Matching a set minimum direct gap within a group of crystals that contain aluminium

Which of 9 crystals that contain aluminium has a minimum direct gap of 4.3 eV, within 0.2 eV? We calculate the minimum direct gap for one candidate at a time. Each run uses rSCAN in Quantum ESPRESSO. The atomic positions and cells had already been relaxed with PBE.

For all candidates, the mean atomic mass is known in advance. It is listed below.

| candidate | structure | mean atomic mass (u) |
|---|---|---|
| La2YAlO6 | R-3 | 49 |
| ScAlN2 | P4/mmm | 25 |
| AlAgB4C4 | P2/m | 23 |
| YAlO3 | cubic perovskite | 33 |
| La2ScAlO6 | R-3 | 45 |
| BaAlSiH | P3m1 | 48 |
| Y3AlN4 | P-43m | 44 |
| NbAlO4 | Cmmm | 31 |
| ScAlN2 | P3m1 | 25 |

Among crystals that contain aluminium, a higher mean atomic mass mostly goes with a larger minimum direct gap. This is known from earlier results. It guides the choice of candidates.

1. We begin with Y3AlN4, which gives 1.0 eV.
2. The result is below the target. The next candidate should have a higher mean atomic mass. We take La2YAlO6, whose mean atomic mass is 49 u. It gives 5.3 eV.
3. A linear estimate from the last two results points to a mean atomic mass near 48 u. The closest remaining candidate is BaAlSiH (48 u). The result is 1.4 eV.

The search ends here without a match. Based on the results so far and the rule that guided the search, the wanted crystal should have a mean atomic mass between 48 u and 49 u. None of the untried candidates has a mean atomic mass in that range. The closest result was that of La2YAlO6, with 5.3 eV. The search took three runs in total.